# Searching among crystals of the WC type for a chosen density

Which of 11 crystals of the WC type reaches a density of 15.2 g/cm³, within 0.3 g/cm³? To answer this, I computed the density of one candidate at a time with PBEsol in VASP 6.6.1.

The table below gives the known mean atomic mass of every candidate.

<table>
<tr><th>candidate</th><th>mean atomic mass (u)</th></tr>
<tr><td>AgAu</td><td>152.42</td></tr>
<tr><td>CoMo</td><td>77.44</td></tr>
<tr><td>HfS</td><td>105.28</td></tr>
<tr><td>FeNi</td><td>57.27</td></tr>
<tr><td>WB</td><td>97.33</td></tr>
<tr><td>HfAl</td><td>102.74</td></tr>
<tr><td>CoAg</td><td>83.40</td></tr>
<tr><td>AlIn</td><td>70.90</td></tr>
<tr><td>InP</td><td>72.90</td></tr>
<tr><td>VN</td><td>32.47</td></tr>
<tr><td>HfV</td><td>114.72</td></tr>
</table>

Within crystals of the WC type, earlier calculations show that the density mostly rises together with the mean atomic mass, such that a higher mean atomic mass means a higher density. The search followed this trend.

My first calculation was for FeNi, giving 8.9 g/cm³. That is too low. Moving to a higher mean atomic mass, I calculated HfS, whose mean atomic mass is 105.28 u, and found 10.5 g/cm³. This is too low, so I turned to a crystal with a higher mean atomic mass: AgAu, whose mean atomic mass is 152.42 u. It gave 15.1 g/cm³. This crystal is therefore the one I was looking for.